Which share of Ga replaced by Gd gives Ga2O3 (R-3c) a volume per atom of 14.628 Å³? We accept results within 0.400 Å³. The calculations use the unnamed code with r2SCAN. The choice is limited to 0, 25, 50, 75 and 100 %. A run at a setting in between is not possible.

Our first calculation is at 0 %. It yields 9.640 Å³. We started at an extreme setting. The value there is too low. This leaves settings on one side only. Next comes 50 %, with a result of 11.193 Å³. Still not there. We continue in the same direction to 100 %, which gives 15.302 Å³. The runs at 50 % and 100 % bracket the target. The next run is at 75 %, in between. The result is 13.530 Å³. So none of the available settings works. The results for the neighbours 75 % and 100 % enclose 14.628 Å³, yet both lie outside the tolerance. The nearer one is 100 %, with 15.302 Å³. A straight line through both results reaches 14.628 Å³ near 90 %.